Among 11 crystals of three elements, I looked for one with a band gap of 2.33 eV, within 0.10 eV, calculating the band gap with PBE+D3(BJ) in GPAW 26.7.0 for one candidate at a time. As a starting point, here are the formation energies of the candidates from earlier calculations.

| candidate | structure | formation energy (eV/atom) |
|---|---|---|
| NiSbTe4 | P2/m | -0.117 |
| ZrSnCl8 | P2 | -1.499 |
| AlBiO3 | R-3 | -2.094 |
| PbSO | P4/nmm | -0.316 |
| CdPtF6 | R-3m | -1.549 |
| CaB2I8 | P-3m1 | -0.583 |
| NbS2Cl2 | C2/m | -1.177 |
| CdSnO2 | P4/nmm | -1.036 |
| ZrTiCl8 | P-1 | -1.813 |
| LaGaTe3 | P3m1 | -0.797 |
| TiMo3Te8 | Pm | -0.339 |

For crystals of three elements, earlier results indicate that the band gap is mostly smaller where the formation energy is higher. The choice of candidates followed this. I began with NbS2Cl2, whose band gap came out as 1.32 eV. Since this falls short of the target, I turned to a crystal with a lower formation energy, namely ZrTiCl8 (-1.813 eV/atom), and obtained 2.50 eV. Joining the last two results by a straight line suggests a formation energy of about -1.721 eV/atom. I took CdPtF6 (-1.549 eV/atom), the nearest of those left, and obtained 2.35 eV. This is the crystal sought. The search took three runs in total.